## Search among crystals of four elements for a specified shear modulus

This memo reports a search among 11 crystals of four elements for one with a shear modulus of 31 GPa, to within 4 GPa. Candidates are calculated one after another with PBE using the unnamed code. Earlier calculations give the volume per atom for every candidate, as listed below.

```
candidate   structure  volume per atom (Å³)
YInB2N4            Cm                 12.84
BaSnTeO2       P4/mmm                 22.93
ScInGe2O7          C2                 13.15
TiNbAlC        P6_3mc                 14.28
ZrHfCN         Pmn2_1                 12.42
Al3GaIn2P6       P3m1                 22.63
Rb3KHg2O4        Amm2                 25.06
Sr2ZrVO6       P4/mmm                 13.04
Cs2Pb2IBr5     I4/mmm                 44.71
Nb2NiWMo4      P4/nmm                 15.84
Mg2SiSnN4         I-4                 12.49
```

Earlier results for crystals of four elements show that those with a larger volume per atom mostly have a lower shear modulus. This guides the choice of candidates. First up is Rb3KHg2O4, at 12 GPa. Next, Al3GaIn2P6, picked for its smaller volume per atom of 22.63 Å³ because the last value was too low. It returns 40 GPa. A straight line through the last two results puts the target at a volume per atom of about 23.41 Å³. Of the remaining candidates, BaSnTeO2 comes nearest (22.93 Å³), and it gives 31 GPa. At 31 GPa, BaSnTeO2 satisfies the target in three runs.